For 14 crystals that contain titanium, the task is to find one whose density of states at the Fermi level equals 2.17 states/eV per atom within 0.08 states/eV per atom, by calculating the density of states at the Fermi level of single candidates in FLEUR MaX-R8.1 with PBE. These calculations start from structures relaxed with a different method, PBEsol. For guidance, the mean atomic mass of every candidate, known in advance, is tabulated below.

```
candidate   structure  mean atomic mass (u)
Pr2TiCdO6       Fm-3m                  53.8
TiSi             Pnma                  38.0
TiSi2            Fddd                  34.7
TiN         rock salt                  30.9
Ti3Ag      Cu3Au type                  62.9
Ti4Al2CN        P-3m1                  33.9
TiN          P6_3/mmc                  30.9
Ti3Zn      Cu3Au type                  52.2
Ti3Au      Cu3Au type                  85.1
Ti4Al2PC        P-3m1                  36.1
TiAs         P6_3/mmc                  61.4
Ti2CN          P4/mmm                  30.4
Ti3NiSi4           Pm                  39.3
Ti2AlN       P6_3/mmc                  34.2
```

The choice of candidates is guided by earlier results for crystals that contain titanium, in which a higher mean atomic mass mostly goes with a higher density of states at the Fermi level. Starting with Ti2CN, a value of 0.31 states/eV per atom was obtained. As the last result is too low, Ti3Ag, with a higher mean atomic mass (62.9 u), was calculated next and gave 2.21 states/eV per atom. The result lies within the tolerance, and the crystal is taken as the one that was looked for.